Sought: the share of Se replaced by Te that brings the formation energy of Ta3CrSe8 (single layer) to -0.30 eV/atom, within 0.02 eV/atom. Each run uses LDA in GPAW 26.7.0. The choice is limited to 0, 37.5, 50, 87.5 and 100 %, since calculations are possible at these settings and at no others.

Starting at 0 %, the result is -0.68 eV/atom. The opening run, at the extreme setting, gave a value below the target. That leaves settings on a single side, and 37.5 % came next, with a result of -0.50 eV/atom. A linear estimate puts the target at roughly 79 %, so the next run is at 87.5 %, the closest setting. It gives -0.29 eV/atom. This is within the tolerance. The search is complete after three runs.